The question here was which of the 10 crystals that contain silicon reaches a band gap of 0.936 eV to within 0.100 eV. I used optB88-vdW in SIESTA 5.4.2 and calculated the candidates one after the other. The crystal structures used here had already been relaxed with PBE.

I started from the known mean atomic mass of the candidates, listed below.

\begin{tabular}{lr}
\hline
candidate & mean atomic mass (u) \\
\hline
Si5SnC6 (P3m1) & 27.60 \\
SiO2 (Ima2) & 20.03 \\
YNbBe2Si2 (P-3m1) & 42.67 \\
ZrSiGe (Fdd2) & 63.98 \\
Ti3FeSi4 (R3) & 38.97 \\
Si3GeSnPbN8 (Pm) & 42.49 \\
SiGe3O8 (P2/m) & 31.16 \\
Ni2SiGe (Pmn2\_1) & 54.53 \\
Co4NiSi10 (C2/m) & 38.35 \\
SiGeO4 (Cmmm) & 27.45 \\
\hline
\end{tabular}

I chose the next candidate based on earlier results for crystals that contain silicon, where a higher mean atomic mass usually comes with a smaller band gap.

My first calculation was for Ti3FeSi4, with a result of 0.000 eV.

The value was too low. I therefore picked Si5SnC6, with a lower mean atomic mass of 27.60 u, and got 0.984 eV.

This crystal matches the target of 0.936 eV within the tolerance, which ended my search.